### Search over biaxial strain in the (001) plane for a target volume per atom in SiGe4Sn3 (P-43m)

The question is at which biaxial strain in the (001) plane the volume per atom of SiGe4Sn3 (P-43m) reaches 26.560 Å³, within 0.050 Å³. Calculations with MACE-MPA-0 in MACE 0.3.16 answer it. Runs are available only at -2.4, -1.2, 0, +1.2 and +2.4 %.

Starting at 0 %, the calculation gives 26.820 Å³. The last result was too high. The next setting was chosen on the side indicated by a known effect. That effect is that stretching a crystal usually gives it more volume. With -1.2 %, the value is 26.566 Å³. This is within the tolerance of the target, so the search stops.